**Adjusting pressure to reach a target maximum atomic spin moment in VHI (P6_3/mmc)**

At which pressure does VHI (P6_3/mmc) have a maximum atomic spin moment of 2.71 μB, to within 0.01 μB? Calculations with PBEsol in SIESTA are used to answer this. Relaxation of the structures had been done with PBE before this step. We can run the calculations at 0, 2, 4 and 8 GPa, and at no other settings.

At 0 GPa, the first result is 2.77 μB. Starting from an end setting gave a result that is too high. The search therefore proceeds in the one direction left open, to 2 GPa, where the result is 2.73 μB. Going further in the same direction, the run at 8 GPa gives 2.66 μB. Using a straight line through the two latest results gives about 3.7 GPa, and the run at 4 GPa, the nearest setting, gives 2.71 μB. Here the result falls within the tolerance around the target 2.71 μB, and the search ends.

Below, the runs described in this report are given in the order in which they were performed.

| pressure (GPa) | max. spin moment of an atom (μB) |
|---|---|
| 0 | 2.77 |
| 2 | 2.73 |
| 8 | 2.66 |
| 4 | 2.71 |